We searched for the strain along [001] under uniaxial stress that gave BaZr2PbO6 (Pmm2) a density of 6.715 g/cm³, within 0.005 g/cm³. The calculations used MACE-MPA-0 in MACE. We could run the calculations at -1.6, -0.8, 0, +0.8 and +1.6 % and at no other settings.

First we tried 0 %. That gave 6.741 g/cm³.

The current value was too high. The next step followed from the fact that stretching a crystal usually lowers its density. We chose +1.6 %. It gave 6.695 g/cm³.

From the last two runs, a straight line gave about +0.90 %. We took +0.8 %, the closest available. It gave 6.718 g/cm³.

The target was 6.715 g/cm³, and this result fell within the tolerance. The search ended.